### Screening crystals of three elements for a target shear modulus

The task is to identify, among 14 crystals of three elements, one with a shear modulus of 46.76 GPa within 6.00 GPa. Calculations with PET-MAD-S 1.6 in UPET are carried out for one candidate at a time.

Earlier calculations give the following values of the volume per atom for the candidates.

| candidate | structure | volume per atom (Å³) |
|---|---|---|
| Ca3LaSn2 | P-3m1 | 30.565 |
| AlGa4Bi5 | I-4 | 32.191 |
| Al3Cu3Ag | R3m | 14.238 |
| GaInAs2 | P3m1 | 25.666 |
| Ga2InN3 | I4/mmm | 10.564 |
| CuAg2Sn3 | R-3c | 21.695 |
| SrGeO3 | cubic perovskite | 11.030 |
| NbW2Si6 | C2/m | 13.696 |
| Mg10AlTl | C2 | 22.095 |
| Bi2SeO2 | I4/mmm | 18.572 |
| Hg2PBr | R3m | 29.799 |
| Mg3SeS2 | I-4m2 | 23.879 |
| Ta2Nb3N5 | Cm | 10.847 |
| Zr2Si3C5 | R3m | 12.751 |

Among crystals of three elements, earlier results indicate that a larger volume per atom mostly goes with a lower shear modulus. The selection of candidates is guided accordingly.

The search started from Bi2SeO2, for which the calculated shear modulus is 29.01 GPa. The last result is too low, so a crystal with a smaller volume per atom was taken next: Al3Cu3Ag, with a volume per atom of 14.238 Å³. It gave 45.89 GPa. This identifies the crystal sought, and no further candidates need to be examined.